For In2HgSe4 (I-4), the task is to find the share of In replaced by Ga at which the band gap equals 0.84 eV to within 0.02 eV. The runs below are LDA calculations done in GPAW 26.7.0. Before these calculations, the structures had been relaxed with another method, r2SCAN. The runs can only be made at the following settings: 0, 25, 50, 75 and 100 %.

A first calculation at 25 % yields 0.56 eV. This is too low, and a single run does not show which way to go. So a second run is made at 50 %. It gives 0.68 eV. The last two runs define a straight line, which crosses the target at about 83 %. At 75 %, the nearest available setting, the result is 0.72 eV. Since the last step fell short of the target, we go on to 100 %. The result is 0.85 eV. Since this is close enough to 0.84 eV, the search is complete. An interpolation between the runs places the exact value of 0.84 eV near 98.1 %.

Here is an overview of all the runs, given in the same order as they were made.

| share replaced (%) | band gap (eV) |
|---|---|
| 25 | 0.56 |
| 50 | 0.68 |
| 75 | 0.72 |
| 100 | 0.85 |